For Si2GeO6 (C222), the aim is a volume per atom of 14.858 Å³, within 0.010 Å³, by adjusting the biaxial strain in the (001) plane. Each run is calculated with PBE in VASP 6.6.1. Calculations are available only at -1.5, -1, -0.5 and 0 %.

A first calculation at 0 % gives 14.893 Å³. It is known that stretching a crystal usually gives it more volume. As the current value is too high, the next run uses −0.5 % and gives 14.835 Å³. The search ends without a match. The settings −0.5 % and 0 % are neighbours whose results bracket the target of 14.858 Å³, though both miss the tolerance. The closest result is that of −0.5 %, at 14.835 Å³, and a linear estimate puts the target at about −0.30 %.